# Finding the biaxial strain in the (0001) plane that gives Al2O3 (R-3c) a target static permittivity

Runs with PBEsol in Quantum ESPRESSO are used to find the biaxial strain in the (0001) plane at which the static permittivity of Al2O3 (R-3c) equals 9.45 within 0.05. Calculations are available only at the following settings: -3, -2, -1 and 0 %.

Starting at 0 %, the run gives 10.41. Starting at an extreme setting gave a value above the target. The remaining candidates therefore all lie on one side, and -1 % is tried next. The result is 10.05. A straight line through the last two runs reaches the target at about -2.7 %. The nearest available setting is -3 %, which gives 9.44. Here the result meets the tolerance, and the search ends.